### Search over biaxial strain in the (110) plane for a target volume per atom of FeCo (CsCl type)

The volume per atom of FeCo (CsCl type) should reach 11.904 Å³ within 0.030 Å³. The biaxial strain in the (110) plane is varied to find the point. Method: PET-OMat-S, program: UPET. Calculations can be done for 0, +1.5, +3 and +4.5 % and for no other settings.

The first run is at 0 %. It gives 11.480 Å³.
Stretching a crystal usually gives it more volume. The value so far is too low. So +3 % is tried next. It gives 11.911 Å³.
This is close enough. The search is complete after two runs.
Between the runs, interpolation gives about +2.95 % for exactly 11.904 Å³.